# Selecting one of the crystals of space group Pmn2_1 that contain sulfur by its band gap

A crystal with a band gap of 0.74 eV, within 0.06 eV, is sought among 15 crystals of space group Pmn2_1 that contain sulfur. One candidate at a time is calculated with PBE+D3(BJ) in VASP. Earlier calculations provide the volume per atom for every candidate. The following table collects these values.

| candidate | volume per atom (Å³) |
|---|---|
| WMoTeS3 | 19.1 |
| BiSbS2I2 | 29.3 |
| Sb2SeSI2 | 29.8 |
| Zn2SeS | 21.0 |
| VMoTeS3 | 18.5 |
| Mo2Se3S | 19.1 |
| WMoTe3S | 22.7 |
| Sb2TeSI2 | 31.6 |
| In4Se3S | 28.8 |
| Bi2S2BrCl | 26.0 |
| CdSe4S | 31.0 |
| Sb4Se3S3 | 25.0 |
| WS2 | 17.8 |
| Sn2SeS3 | 23.3 |
| ReMoSeS3 | 17.6 |

Earlier results for crystals of space group Pmn2_1 that contain sulfur show that those with a larger volume per atom mostly have a larger band gap. This guides the choice among the candidates.

The search starts with VMoTeS3, which gives 0.00 eV.

Too low a result calls for a larger volume per atom. The candidate Sb4Se3S3, at 25.0 Å³, gives 0.91 eV.

A linear estimate gives a volume per atom of about 23.8 Å³. Among the remaining candidates, Sn2SeS3 comes closest at 23.3 Å³. It gives 0.79 eV.

This crystal is the one that was sought. Its value matches the target of 0.74 eV within the tolerance.